Finding a crystal with a target formation energy among crystals that contain indium

This search runs through 11 crystals that contain indium, one MACE-MPA-0+D3(BJ) calculation in MACE at a time, until a formation energy of -1.3376 eV/atom, within 0.0800 eV/atom, turns up. Each candidate's volume per atom comes from earlier calculations and appears in the table below.

```
candidate       structure  volume per atom (Å³)
AlInO3                R32                  10.7
GaInO2                R3m                  16.1
InGeTe3               R-3                  30.4
Al2GaIn2P5             Pm                  22.4
Al3Ga2InAs4P2          P1                  22.7
GaInAsP                Cm                  24.4
In2TeSe              P3m1                  32.5
AlGa4InSb6             Cm                  29.7
Mg2Zn4Ga3InO12         Pm                  11.8
Al3GaIn4Se4S4          Pm                  25.7
InP3O9                 Cc                  13.4
```

Earlier data on crystals that contain indium suggest that the volume per atom and the formation energy rise together: a larger volume per atom mostly comes with a higher formation energy. The choice of candidates follows this.

The first candidate is Mg2Zn4Ga3InO12, and its formation energy comes out at -1.9285 eV/atom.

Since the value lies below the target, we choose GaInO2 for its larger volume per atom, 16.1 Å³. Its result is -1.3182 eV/atom.

That matches the target of -1.3376 eV/atom, and the search ends after two runs.